## Matching a target minimum direct gap across crystals that contain boron

This page follows a search among 8 crystals that contain boron for a minimum direct gap of 4.251 eV, within 0.200 eV. Each candidate gets its own G0W0@PBE calculation in VASP. All structures come from a prior relaxation with rVV10.

Below, each candidate comes with its known mean atomic mass.

<table>
<tr><th>candidate</th><th>mean atomic mass (u)</th></tr>
<tr><td>AlB2AsN2 (Cm)</td><td>25.3</td></tr>
<tr><td>BN (wurtzite)</td><td>12.4</td></tr>
<tr><td>BN (P6_3/mmc)</td><td>12.4</td></tr>
<tr><td>BN (P-6m2)</td><td>12.4</td></tr>
<tr><td>BN (Fmm2)</td><td>12.4</td></tr>
<tr><td>AlB2PN2 (Cm)</td><td>17.9</td></tr>
<tr><td>BP (zinc blende)</td><td>20.9</td></tr>
<tr><td>BN (R3m)</td><td>12.4</td></tr>
</table>

For crystals that contain boron, earlier results link a higher mean atomic mass to a smaller minimum direct gap in most cases, and we pick candidates accordingly.

First comes AlB2AsN2, with a result of 2.369 eV. We need a higher result, so we take BP, with a lower mean atomic mass of 20.9 u. The calculation gives 4.286 eV. The search therefore ends with this crystal as the one we are looking for.